## Effective hole mass screening of crystals that contain zirconium

Goal: pick, from 16 crystals that contain zirconium, a crystal with an effective hole mass of 1.00 mₑ within 0.09 mₑ. The effective hole mass comes from r2SCAN runs in VASP 6.6.1, one candidate at a time.

Earlier calculations supply the band gap for every candidate. The table collects these values.

| candidate | structure | band gap (eV) |
|---|---|---|
| ZrHf2SiO8 | I-4m2 | 4.72 |
| NaLaZr2O6 | I-42m | 4.23 |
| BaZrAl2O6 | I-42m | 3.40 |
| ZrTiSe4 | Pmmn | 0.36 |
| ZrTiGe2O6 | P4mm | 1.72 |
| ZrGe5N8 | R-3m | 1.25 |
| ZrAl2Ru | F-43m | 0.45 |
| Zr2HfSiO8 | C2/m | 3.05 |
| ZrTi3O8 | Immm | 2.37 |
| ZrHfSiGeO8 | I-4m2 | 5.44 |
| ZrTiPb2O6 | Fm-3m | 2.78 |
| CaZrO3 | Cmcm | 4.15 |
| ZrHf2Ti2O10 | R3m | 2.12 |
| Ca3ZrHfO7 | I4mm | 3.77 |
| ZrHf2GeO8 | R3m | 2.80 |
| Zr2Si2SO7 | Cm | 3.27 |

Earlier results show a trend within crystals that contain zirconium. A larger band gap mostly comes with a larger effective hole mass, which points to the next candidate.

The search begins with ZrTiSe4. Its effective hole mass comes out at 0.26 mₑ. That is too low, so the next candidate has a larger band gap: ZrTiGe2O6, at 1.72 eV. It gives 0.69 mₑ. From the last two results, a linear estimate gives a band gap of about 2.70 eV. The closest candidate left is ZrTiPb2O6 (2.78 eV), which gives 0.48 mₑ. The value for ZrTiPb2O6 goes the wrong way despite its band gap. The rule of thumb has limits, and the search carries on. To raise the value, we pick a crystal with a larger band gap, Ca3ZrHfO7 at 3.77 eV. It gives 1.37 mₑ. Fitting a straight line to the last two points gives a band gap of roughly 3.36 eV. Of the remaining crystals, BaZrAl2O6 comes closest at 3.40 eV. It yields 1.02 mₑ. This crystal fits the target of 1.00 mₑ, and the search stops here.